The biaxial strain in the (001) plane is sought at which Si5GeN8 (I-4) has a band gap of 5.00 eV, within 0.01 eV, using calculations with HSE06@PBE in GPAW 26.7.0. The calculations start from structures relaxed earlier with PBE. Runs could be performed at -0.8, 0, +0.8 and +1.6 % and at no other settings.

At 0 %, the first run yields 5.06 eV. With the value too high and only one run so far, a second run at −0.8 % is needed. It yields 5.12 eV.

By a linear estimate from the last two runs, the target lies at about +0.80 %. The nearest setting, +0.8 %, yields 5.00 eV. This is close enough to the target, and three runs suffice.